Searching crystals of space group P1 that contain selenium for a chosen minimum direct gap

Candidates are calculated one after another until one has a minimum direct gap of 1.20 eV, within 0.09 eV. The pool holds 10 crystals of space group P1 that contain selenium. The method is PBEsol in VASP.

The following table lists each candidate with its mean atomic mass.

```
candidate    mean atomic mass (u)
Ga2TeSe2                       85
SiSeS                          46
Li2H6SeSO10                    15
TeSe5                          87
Zr3HfSe8                       90
Ge2SnTe2Se                    100
Al2TeSe2                       68
ZnBe2Cd3Se6                    75
Hf2Sn2SeS7                     75
Te2Se7                         90
```

For crystals of space group P1 that contain selenium, the mean atomic mass and the minimum direct gap tend to move in opposite directions. A higher mean atomic mass usually means a smaller minimum direct gap. The search uses this pattern. Candidate one is TeSe5. The calculated value is 0.25 eV. A result that is too low calls for a lower mean atomic mass. The candidate Al2TeSe2 has 68 u. It yields 2.02 eV. The target is lower. Hence Ga2TeSe2 is tried, whose mean atomic mass is higher at 85 u. Its value is 1.07 eV. The target is higher. Hence ZnBe2Cd3Se6 is tried, whose mean atomic mass is lower at 75 u. Its value is 1.26 eV. This result meets the target of 1.20 eV. The search ends with this crystal.